The task is to find, among 12 films that contain lead, one with an ionisation energy of 5.047 eV, to within 0.070 eV. Each candidate is calculated separately with PBE in Quantum ESPRESSO.

The table below lists the band gap of each candidate, taken from earlier calculations.

```
candidate         crystal structure    film  band gap (eV)
HfPbS3(010)                    Pnma   7.6 Å          1.917
GePb2C(11-20)                   R3m   4.1 Å          0.466
PbSbAsO6(11-20)                P312   7.8 Å          2.451
CdPbTeSe(11-20)                 R3m   8.7 Å          1.657
Pb5Se4S(100)                   Immm   4.4 Å          1.486
SnPb4Se5(100)                I4/mmm   4.4 Å          1.378
PbSO3(010)                   P2_1/m   8.1 Å          2.663
SnPb2TeS2(11-20)               P3m1   4.3 Å          1.379
Sn4PbTe5(110)                I4/mmm  12.9 Å          0.590
Pb2O3(010)                   P2_1/c  11.5 Å          0.898
Pb5TeS4(11-20)                 R-3m   8.6 Å          1.312
Sn2Pb3S5(010)                  C2/m   4.2 Å          1.596
```

Within films that contain lead, the ionisation energy has mostly been higher where the band gap is larger, according to earlier results. This rule, limited to films that contain lead, steers the choice of candidates.

The first candidate is SnPb2TeS2(11-20), with an ionisation energy of 4.629 eV.

Because this is too low, we try CdPbTeSe(11-20), which has a larger band gap (1.657 eV), and obtain 5.110 eV.

This is close enough to 5.047 eV, so this crystal is the answer to the search.